The question to be answered is at which biaxial strain in the (0001) plane the Fermi velocity of Co (hcp) reaches 3.469 ×10⁵ m/s, within 0.005 ×10⁵ m/s. It is answered by calculations with PBE in VASP 6.6.1. The settings at which a calculation may be performed are restricted to -4.5, -3, -1.5 and 0 %.

A first run is made at -1.5 %, and a value of 3.398 ×10⁵ m/s is obtained.
A value below the target is obtained, and a second point is needed to see the trend. At -3 %, the result is 3.428 ×10⁵ m/s.
A straight-line estimate from the last two runs gives approximately -5.1 %. The nearest possible setting, -4.5 %, is taken, and a value of 3.467 ×10⁵ m/s results.
The target of 3.469 ×10⁵ m/s is thus met within the tolerance, and the search is complete after three runs.